## Control of density in TaNbN2 (P-6m2) by biaxial strain in the (0001) plane

Problem: determine the biaxial strain in the (0001) plane that gives TaNbN2 (P-6m2) a density of 11.884 g/cm³ ± 0.050 g/cm³. Method: PBEsol, as run in GPAW. The setting can take only the values -3.6, -2.4, -1.2 and 0 %, and each run uses one of these.

Starting at -1.2 %, the calculation gives 12.024 g/cm³. So far the value is too high. It is known that stretching a crystal usually lowers its density. The search therefore moves to 0 %, with the result 11.791 g/cm³. Neither -1.2 % nor 0 % gives a result within the tolerance, although these neighbouring settings bracket the target of 11.884 g/cm³. Of the two, 0 % is closer, with 11.791 g/cm³. Interpolating linearly between them gives about -0.5 % for the target.